### Biaxial strain in the (001) plane required for a target volume per atom in Cs2AgSbBr6 (Fm-3m)

Target: a volume per atom of 35.03 Å³ for Cs2AgSbBr6 (Fm-3m), within 0.06 Å³. Parameter: biaxial strain in the (001) plane. Method: r2SCAN in VASP 6.6.1. Runs are limited to -3, -2, -1 and 0 %.

The search starts at 0 %, with a result of 35.42 Å³. So far the value is too high. It is known that stretching a crystal usually gives it more volume. The next setting is therefore -2 %, which gives 34.59 Å³. A straight line through the last two points meets the target at about -0.9 %, so the next run is at -1 %, the nearest available setting. It gives 35.00 Å³. The deviation from the target is within the tolerance, which ends the search.

The runs described above are listed below in the order in which they were performed.

```
strain (%),volume per atom (Å³)
0,35.42
-2,34.59
-1,35.00
```